Among 14 crystals that contain nickel, which one has a maximum atomic spin moment of 3.315 μB to within 0.100 μB? We calculate the maximum atomic spin moment with revPBE in GPAW, taking one candidate at a time. Before these calculations, the structures were relaxed with a different method, PBEsol. For each candidate, the density of states near the Fermi level is already known from earlier calculations, and we list it below.

```
candidate,structure,DOS within 0.2 eV of the Fermi level (states/eV per atom)
Ni3Pd,P-6m2,2.0
FeCoNiPt,Pmmm,0.7
MnFeNi3Pt3,Pmm2,0.7
Fe2Co3Ni3,P-4m2,0.7
Fe3NiPt,P4mm,0.8
Co2NiPt3,Cmmm,1.1
MnFeNi3Pd3,Pmm2,0.7
Fe3Co2Ni,Cmmm,0.9
Co2NiCu2Ru3,C222,1.4
MnNiAsBr,P3m1,0.5
Fe3CoNiPt,P4mm,0.9
MnNi2Sn,Heusler,0.6
Fe2CoNi,P4/mmm,1.1
NiIrRuGe,P4mm,1.0
```

Earlier results for crystals that contain nickel show that those with a higher density of states near the Fermi level mostly have a smaller maximum atomic spin moment. We use this to guide the choice among the candidates.

Starting with Fe2Co3Ni3, we obtain a maximum atomic spin moment of 2.712 μB. We are below the target, so a crystal with a lower density of states near the Fermi level comes next. For MnNiAsBr, with 0.5 states/eV per atom, the value is 3.359 μB. The result agrees with the target within the tolerance, so the search ends with this crystal.